We searched for the biaxial strain in the (0001) plane at which Y2Ni2SiTe (R3m) had a density of 6.32 g/cm³, allowing a deviation of 0.01 g/cm³. All runs used PET-MAD-S 1.6 in UPET. We restricted ourselves to -3, -2, -1 and 0 %, because no calculations could be carried out at any other setting.

The first run, at 0 %, gave 6.26 g/cm³. At this point the value was too low. We knew that stretching a crystal usually lowers its density, so we chose −2 % as the next setting, on the side that this pointed to. It gave 6.38 g/cm³. The last two runs defined a straight line, which met the target at about −1.0 %. We chose −1 % as the nearest setting, and it gave 6.32 g/cm³. This met the target of 6.32 g/cm³ within the tolerance, so we stopped.